To find which of 11 crystals that contain calcium has a bulk modulus of 26.5 GPa within 5.0 GPa, candidates are calculated singly with PBE in VASP.

The following values of formation energy come from earlier calculations on the candidates.

| candidate | formation energy (eV/atom) |
|---|---|
| CaNbAsO6 (P312) | -2.2733 |
| CaAg3 (Cu3Au type) | -0.1473 |
| Ca2As (I4/mmm) | -0.9439 |
| Ca3ZnO4 (P-6m2) | -2.4639 |
| SrCaSn2O6 (P4/mmm) | -2.1222 |
| CaMgHN (I4_1md) | -0.6094 |
| CaTiSO2 (P3m1) | -2.5175 |
| CaTiO3 (cubic perovskite) | -3.1033 |
| Ba3CaBr8 (Pm-3m) | -2.2648 |
| CaPt2 (cubic Laves) | -0.9347 |
| CaLiMg2 (P4/mmm) | -0.0605 |

For crystals that contain calcium, earlier results link the formation energy to the bulk modulus: where the formation energy is higher, the bulk modulus is mostly lower. The choice of candidates follows this. The search starts with Ca3ZnO4, which gives 89.2 GPa. This is too high, so a crystal with a higher formation energy is next: CaPt2, at -0.9347 eV/atom. It gives 133.7 GPa. Against expectation, CaPt2 gives a value further from the target. The formation energy is not the whole story, and further candidates follow. With the value too high, the next candidate is CaAg3, with a higher formation energy (-0.1473 eV/atom). It yields 53.4 GPa. Since the value is above the target, CaLiMg2 is chosen for its higher formation energy of -0.0605 eV/atom. Its result is 25.1 GPa. This crystal meets the target of 26.5 GPa, so the search stops here.